Finding the thickness of a film with (0001) faces that gives TaMo4 (R-3m) a chosen density of states near the Fermi level

Using PBE in CP2K, we search for the thickness of a film with (0001) faces at which the density of states near the Fermi level of TaMo4 (R-3m) comes to 0.669 states/eV per atom, allowing a deviation of 0.020 states/eV per atom. All structures enter these calculations after a prior relaxation with PBEsol. The setting must come from the list 4.6, 9.1, 13.7 and 18.2 Å, as these are the only values at which a run is possible.

A first calculation at 13.7 Å returns 0.709 states/eV per atom. We are above the target but cannot yet tell which way to move, so we calculate at 4.6 Å as well. This gives 1.153 states/eV per atom.

Moving the wrong way on the last step, we switch to 18.2 Å, on the other side, and find 0.665 states/eV per atom. The result is close enough to the target of 0.669 states/eV per atom, so no further run is needed.